### Target density of HgCdSe2 (P3m1): search over biaxial strain in the (0001) plane

The density of HgCdSe2 (P3m1) is to reach 6.408 g/cm³, within 0.008 g/cm³, by choice of the biaxial strain in the (0001) plane. Runs use PBE in Quantum ESPRESSO. No settings other than -1, -0.5, 0, +0.5 and +1 % are available for runs.

Starting at 0 % gives 6.446 g/cm³.

The value so far is too high. Since stretching a crystal usually lowers its density, the next run uses +0.5 %, which gives 6.408 g/cm³. That is close enough to the target, so the search stops here.